### Searching crystals of space group I4/mmm for a given formation energy

Which of 10 crystals of space group I4/mmm has a formation energy of -2.929 eV/atom, within 0.100 eV/atom? Candidates are calculated one by one with PBEsol in VASP 6.6.1.

Candidates and their mean nearest-neighbour distance, from earlier calculations:

```
candidate  mean nearest-neighbour distance (Å)
VPt3                                    2.7148
Na4I2O                                  2.5599
NaLi4F5                                 1.9699
Rb3TiF6                                 2.1850
Ca4CCl4                                 2.6933
Rb2CdCl4                                2.7618
GdGa8Ru4                                2.6157
ThPt2Si2                                2.5771
Sn3Te2S                                 2.9519
PtRhRu2                                 2.6741
```

Earlier results for crystals of space group I4/mmm show that a larger mean nearest-neighbour distance mostly goes with a higher formation energy. This guides the choice. A first run on PtRhRu2 returns a formation energy of 0.046 eV/atom. Too high. A crystal with a smaller mean nearest-neighbour distance comes next: NaLi4F5, at 1.9699 Å. It gives -2.878 eV/atom. This is the crystal that was looked for.